### Worked problem: a target band gap among crystals that contain scandium

Using PBEsol in VASP, candidates among 8 crystals that contain scandium are calculated one by one until one has a band gap within 0.100 eV of 0.963 eV.

For each candidate, earlier calculations provide the mean nearest-neighbour distance:

```
candidate	mean nearest-neighbour distance (Å)
ScBN2 (P3m1)	1.6877
ScZrCo4Si4 (Cmmm)	2.3502
ScSb (rock salt)	2.9044
Mg3ScGaO6 (R3m)	1.9666
LaYSc2O6 (R3)	2.1370
Y2Sc3Al3InN9 (P31m)	2.1691
Sc4Se3N (Pm-3m)	2.6066
ScNbCd2O6 (P4/mmm)	2.0922
```

Since earlier results for crystals that contain scandium mostly pair a larger mean nearest-neighbour distance with a smaller band gap, this trend directs the search. The search begins with Mg3ScGaO6, which gives 2.697 eV. The result lies above the target, so ScZrCo4Si4, whose mean nearest-neighbour distance is larger at 2.3502 Å, is tried. It gives 0.000 eV. By a linear estimate from the last two results, the target lies at a mean nearest-neighbour distance near 2.2132 Å. Closest among the rest is Y2Sc3Al3InN9, at 2.1691 Å, which gives 0.961 eV. This is the crystal that was looked for, so the search ends here.